We sought the biaxial strain in the (0001) plane at which the density of Si7Ge (R3) reached 3.07 g/cm³ to within 0.01 g/cm³, using Tersoff calculations in LAMMPS. The search was limited to the settings for which runs were possible, namely -4.5, -3, -1.5 and 0 %.

Starting at -1.5 %, we obtained 3.05 g/cm³.

The value was too low. Since stretching a crystal usually lowers its density, the next run used -3 %, which gave 3.10 g/cm³. No setting met the tolerance. The target of 3.07 g/cm³ lay between the results for -3 % and -1.5 %, which are neighbouring settings, but neither was close enough. The closest was -1.5 %, at 3.05 g/cm³, and a straight line between the two results reached the target at about -2.1 %.